### Finding the biaxial strain in the (11-20) plane that gives YSc3O6 (R3) a chosen mean nearest-neighbour distance

We want to know at which biaxial strain in the (11-20) plane the mean nearest-neighbour distance of YSc3O6 (R3) reaches 2.0987 Å, within 0.0005 Å. We answer this with PBE calculations in Quantum ESPRESSO 7.5. Runs are available at 0, +1.5, +3 and +4.5 % and at no other settings.

A first calculation at 0 % returns 2.0909 Å.

The value obtained so far is too low. Since stretching a crystal usually moves its atoms apart, the next run uses +3 %, which gives 2.0984 Å.

That is within the tolerance, and the search stops here, after two runs in total.